**Worked exercise: searching films with (11-20) faces for a given electron affinity**

Calculations with rev-vdW-DF2 in CP2K, one candidate at a time, are used to find which of 13 films with (11-20) faces has an electron affinity of 3.307 eV, within 0.050 eV. The crystal structures used here had been relaxed beforehand with PBEsol. For each candidate, the band gap is available from earlier calculations, as listed here.

```
candidate	crystal structure	film	band gap (eV)
Zn3CdHgS5(11-20)	R3m	3.9 Å	2.2
MgSnN2(11-20)	P3m1	3.4 Å	1.3
Al2SbAs(11-20)	P3m1	8.4 Å	1.3
CdHgTeSe(11-20)	R3m	6.7 Å	0.9
NaTaO3(11-20)	R3c	5.5 Å	3.9
Ga3AlN4(11-20)	P3m1	7.9 Å	1.9
Zn3Hg2S5(11-20)	R3m	5.9 Å	1.8
ZnSnSbAs(11-20)	R3m	8.5 Å	0.2
In5As2P3(11-20)	R3m	8.4 Å	1.1
Cd2SeS(11-20)	R3m	4.2 Å	2.0
Pb3SeS2(11-20)	P-3m1	4.2 Å	1.6
Al3InSb3As(11-20)	R3m	13.0 Å	0.4
Al2GaAs2P(11-20)	P3m1	7.9 Å	1.2
```

Among films with (11-20) faces, a larger band gap mostly goes with a smaller electron affinity, according to earlier results. This helps us choose the next candidate.

1. Starting with MgSnN2(11-20), we find an electron affinity of 4.557 eV.
2. The result is above the target. The next candidate should have a larger band gap, so we take Zn3CdHgS5(11-20) (2.2 eV) and obtain 3.793 eV.
3. We are above the target, so we move to NaTaO3(11-20), with a larger band gap of 3.9 eV. Its result is 2.052 eV.

At this point the search stops without a match. From the results so far and the rule that guided the search, the crystal we want should have a band gap between 2.2 eV and 3.9 eV, yet none of the untried candidates falls in that range. The closest result came from Zn3CdHgS5(11-20), with 3.793 eV.